We look for the strain along [11-20] under uniaxial stress at which the volume per atom of AlInTe2 (R-3m) equals 28.469 Å³, allowing a tolerance of 0.020 Å³. The answer comes from calculations with PET-MAD-S 1.6 in UPET. For this question, results exist at -2.4, -1.2, 0, +1.2 and +2.4 % only.

A first calculation at -2.4 % yields 28.361 Å³. Because stretching a crystal usually gives it more volume, a result that is too low tells us which side to search on. The next run uses 0 % and gives 28.586 Å³. Drawing a straight line through the last two points gives about -1.2 % for the target. The nearest setting we can use is -1.2 %. It gives 28.467 Å³. Since this lies within the tolerance, the search is finished.